In this exercise we ask at which biaxial strain in the (0001) plane the density of WMoTe2Se2 (P-6m2) reaches 8.451 g/cm³, within 0.010 g/cm³. We answer the question with rev-vdW-DF2 calculations in VASP 6.6.1. Only -0.5, 0, +0.5 and +1 % are available as settings for the runs, and any answer must be chosen from among them.

Our first run is at +1 %, and it comes out at 8.258 g/cm³. Our current result is too low, and we know that stretching a crystal usually lowers its density. This tells us which side of the range to search, and the next run, with 0 %, gives 8.384 g/cm³.

A linear estimate from the last two runs puts the target at roughly −0.53 %. The nearest setting available is −0.5 %, which gives 8.448 g/cm³. This meets the target of 8.451 g/cm³ within the tolerance, and the search is complete.